Goal: a mean nearest-neighbour distance of 2.0533 Å for ScGaInN3 (Imm2), within 0.0010 Å, by tuning the biaxial strain in the (001) plane. Calculations: PBEsol in Quantum ESPRESSO. For this, I am restricted to runs at -2.4, -1.2, 0, +1.2 and +2.4 %.

First setting tried: 0 %. Result: 2.0408 Å. The current value is too low, and stretching a crystal usually moves its atoms apart. That points me to +1.2 %, which came out at 2.0469 Å. By a straight line through the last two results, the target lies at about +2.5 %. I ran the nearest setting, +2.4 %, and got 2.0532 Å. Good enough: the result is within tolerance, and I made three runs in total.